We determine the strain along [0001] under uniaxial stress for which the phonon-limited resistivity at 300 K of LaAl2Ge2 (P-3m1) equals 22.12 μΩ cm within 0.05 μΩ cm, and we do so by running PBEsol calculations in the unnamed code. Our runs are limited to the settings -2, -1, 0, +1 and +2 %.

We begin with a run at 0 %, which gives 21.72 μΩ cm. We are below the target but cannot yet tell which way to go, so we run at +2 % as well. This gives 22.49 μΩ cm. We fit a straight line to the last two runs and find the target at roughly +1.0 %. Running at +1 %, the nearest available setting, gives 22.15 μΩ cm. The result falls within the tolerance, so no further run is needed.

The following table summarises each run of this search in the order it takes place.

```
strain (%)  resistivity from phonons at 300 K (μΩ cm)
0                                               21.72
2                                               22.49
1                                               22.15
```